Among 12 films that contain niobium, the crystal with a work function of 4.963 eV, within 0.040 eV, was searched for by calculating candidates individually with PBE in GPAW. Values of mean nearest-neighbour distance for each candidate, taken from earlier calculations, are listed below.

| candidate | crystal structure | film | mean nearest-neighbour distance (Å) |
|---|---|---|---|
| Nb2C(10-10) | – | 8 Å, Nb at the surface | 2.15 |
| Ti2NbN3(010) | Immm | 4.3 Å | 2.11 |
| NbW2Si6(001) | C2/m | 18.1 Å | 2.58 |
| Nb2TeC(100) | Imm2 | 8.0 Å | 2.31 |
| TiNbO4(100) | I-4m2 | 5.9 Å | 1.91 |
| Nb4W2C3(10-10) | – | 8 Å, W at the surface | 2.13 |
| TiNbAl4(010) | Amm2 | 7.8 Å | 2.72 |
| Nb3Mo2C5(001) | – | 11 Å, Mo at the surface | 2.16 |
| NbAs2(100) | C2/m | 4.1 Å | 2.57 |
| HfTaNbGe6(001) | – | 14 Å, Hf at the surface | 2.69 |
| Ti3Ta2NbC6(100) | C2/m | 9.3 Å | 2.14 |
| NbW2(001) | I4/mmm | 9.7 Å | 2.70 |

Among films that contain niobium, earlier results show that a larger mean nearest-neighbour distance generally goes with a larger work function. This trend guided the choice of candidates.

The search started with Nb3Mo2C5(001), yielding 4.260 eV.

To raise the value, a candidate with a larger mean nearest-neighbour distance was selected. NbAs2(100), with 2.57 Å, gave 4.974 eV.

As the value lies within the tolerance, this is the crystal sought, found after two runs.